Setting the lattice parameter a of YScAl2O6 (P-3m1) through the pressure

We want to know at which pressure the lattice parameter a of YScAl2O6 (P-3m1) comes to 3.271 Å, give or take 0.005 Å. The calculations were done with LDA in CP2K 2026.2. Keep in mind that we can run it at 0, 2.5, 5 and 10 GPa, and at no other setting.

The first run was at 0 GPa, with a result of 3.307 Å. Up to now the value is too high. It is known that pressure usually shortens the lattice parameters. Following that, the search moves on to 5 GPa, where the result is 3.281 Å.

The result moved towards the target but didn't reach it, so I went on to 10 GPa, which gave 3.257 Å. 5 GPa and 10 GPa are neighbouring settings, and the target of 3.271 Å lies between their results, but neither comes within the tolerance. The closer of the two is 5 GPa, at 3.281 Å. A straight line between the two results would reach 3.271 Å at about 7.1 GPa.